Among 16 crystals of space group Immm that contain oxygen, one with a bulk modulus of 218.92 GPa is sought. The tolerance is 5.00 GPa. Candidates are calculated one after another with PET-OMat-S in UPET.

Previous calculations provide the mean nearest-neighbour distance of all candidates. The table below lists them.

```
candidate  mean nearest-neighbour distance (Å)
Hf3VO8                                  2.0239
Ti2NbVO8                                1.9855
V2MoSnO8                                1.9729
SrY2CoO5                                2.2119
HfV3O8                                  1.9450
MoSn3O8                                 2.0686
Ir3WO8                                  1.9932
Lu2WMoO8                                1.9932
Zr3HfO8                                 2.1040
Mg2VO3                                  2.1329
TiIr2WO8                                1.9937
NbV2SnO8                                2.0043
Ti3NbO8                                 1.9871
Sr3Ni2O5                                2.1444
WSn3O8                                  2.0807
Ca2CoO3                                 2.0383
```

Within crystals of space group Immm that contain oxygen, the bulk modulus is mostly lower where the mean nearest-neighbour distance is larger. This rule from earlier results directs the search. The first candidate is Mg2VO3. Its bulk modulus comes out as 151.50 GPa. Too low a value calls for a smaller mean nearest-neighbour distance. The next candidate is Hf3VO8, at 2.0239 Å. The result is 207.44 GPa. The last two results define a straight line. It reaches the target at a mean nearest-neighbour distance of about 2.0015 Å. NbV2SnO8 is nearest among those left, at 2.0043 Å, and it gives 179.34 GPa. Contrary to the rule of thumb, NbV2SnO8 moved the result away from the target. Other factors besides the mean nearest-neighbour distance play a part. The search goes on from here. Because the result lies below the target, the choice falls on a crystal with a smaller mean nearest-neighbour distance, namely HfV3O8 (1.9450 Å). The calculated value is 217.42 GPa. The target of 218.92 GPa is reached within the tolerance. This crystal is the answer, found after four runs.